### The mean nearest-neighbour distance of crystals that contain nitrogen and the search for a target value

The question is which of 10 crystals that contain nitrogen reaches a mean nearest-neighbour distance of 2.018 Å, to within 0.010 Å. Each candidate is calculated in turn using r2SCAN in the unnamed plane-wave code. The following table gives the known mean atomic mass of each candidate.

```
candidate	structure	mean atomic mass (u)
In2Co6CN	Fm-3m	60.93
SiGe3N4O2	P1	33.40
TiTaN2	P-3m1	64.21
In2PN	Pmn2_1	68.66
Y3Al2GaIn2N8	Cm	45.76
TaN	P6_3/mmc	97.48
Hf2GeN4	I-42d	69.38
YSc2In2N5	Immm	47.85
ZrHfNbN3	I4mm	67.44
Hf6Al2CN	C2/m	115.09
```

Among crystals that contain nitrogen, a higher mean atomic mass has mostly come with a larger mean nearest-neighbour distance in earlier results. The search used this to decide which candidate to try.

We start with SiGe3N4O2, which gives a mean nearest-neighbour distance of 1.728 Å. The value lies below the target. The next candidate, Hf2GeN4, has a higher mean atomic mass of 69.38 u and gives 1.916 Å. From a straight line through the last two results, the target should lie at a mean atomic mass of about 88.90 u. TaN, at 97.48 u, is the nearest of those left and gives 2.218 Å. We stopped after three runs because no untried candidate has a mean atomic mass between 69.38 u and 97.48 u. According to the results and the search rule, this is the range where the wanted crystal should lie. Among the computed crystals, Hf2GeN4 was closest, at 1.916 Å.